**Finding the biaxial strain in the (110) plane that gives Ge3Pb (P-4m2) a wanted mean nearest-neighbour distance**

At which biaxial strain in the (110) plane does the mean nearest-neighbour distance of Ge3Pb (P-4m2) reach 2.5613 Å, within 0.0010 Å? To answer this, calculations with r2SCAN in GPAW 26.7.0 are run at several settings. For this question we are restricted to runs at -1, -0.5, 0, +0.5 and +1 %.

A first calculation at +1 % returns 2.5677 Å.

The result up to this point is too high. It is known that stretching a crystal usually moves its atoms apart, so the setting has to be shifted accordingly, and with +0.5 % the calculation gives 2.5631 Å.

Since the value moved toward the target but fell short, we go on to 0 % and obtain 2.5582 Å.

Between the neighbouring settings 0 % and +0.5 % the result passes the target of 2.5613 Å, but neither of them lands within the tolerance. The search therefore stops here, with +0.5 % as the closest setting at 2.5631 Å. Drawing a straight line between the two results, one would expect to hit the target at about +0.32 %.

The runs described above are gathered in the table that follows, arranged in the order in which they were performed.

\begin{tabular}{lr}
\hline
strain (\%) & mean nearest-neighbour distance (Å) \\
\hline
1 & 2.5677 \\
0.5 & 2.5631 \\
0 & 2.5582 \\
\hline
\end{tabular}